Finding the biaxial strain in the (0001) plane that gives ZrMoN2 (P-6m2) a target Fermi velocity

For ZrMoN2 (P-6m2), the biaxial strain in the (0001) plane is sought at which the Fermi velocity comes to 2.70 ×10⁵ m/s (within 0.02 ×10⁵ m/s). Calculations with PBEsol in GPAW were used for this. Only a fixed set of settings can be used for the runs, namely -1.5, -0.75, 0, +0.75 and +1.5 %.

The initial run was done at 0 % and yields 2.40 ×10⁵ m/s. The value is below the target. Since a single run does not show which way to go, a second one was made at -0.75 %, giving 2.55 ×10⁵ m/s.

The linear estimate based on the last two points is about -1.50 %. Since -1.5 % is the nearest setting that can be used, it was run next and yields 2.70 ×10⁵ m/s. This falls within the tolerance, so the search is complete after three runs.